At which strain along [001] under uniaxial stress does YSc3Al2N6 (Cm) have a volume per atom of 11.26 Å³, within 0.01 Å³? To find out, we run PET-MAD-S 1.6 calculations in UPET at several settings. Here the available settings are -1.5, -1, -0.5 and 0 %, and results exist for no others.

A first calculation at 0 % yields 11.38 Å³.

As the value we have is too high, we use the fact that stretching a crystal usually gives it more volume to decide where to go next. This points to −1 %, for which the calculation gives 11.29 Å³.

Drawing a straight line through the last two results, we expect the target near −1.33 %. We therefore run at −1.5 %, the closest available setting, and obtain 11.25 Å³.

The result agrees with 11.26 Å³ to within the tolerance, and no further runs are needed.

Taken together, the runs described so far are these, listed in the order in which they were performed:

```
strain (%)  volume per atom (Å³)
0                          11.38
−1                         11.29
−1.5                       11.25
```